The target is a band gap of 0.59 eV for AlGa2SbAs2 (P3m1), to within 0.01 eV. Runs with mBJ in VASP at different values of the strain along [11-20] under uniaxial stress are used to locate it. These calculations start from structures that had previously been relaxed with r2SCAN. Only the settings 0, +0.5, +1 and +1.5 % were available for the runs.

At 0 %, the starting point, the result is 0.62 eV.

With the first run at the extreme setting and its value too high, there is no room to move outward. The search proceeds with +0.5 % and obtains 0.59 eV.

The result is close enough to the target of 0.59 eV, and the search stops after two runs.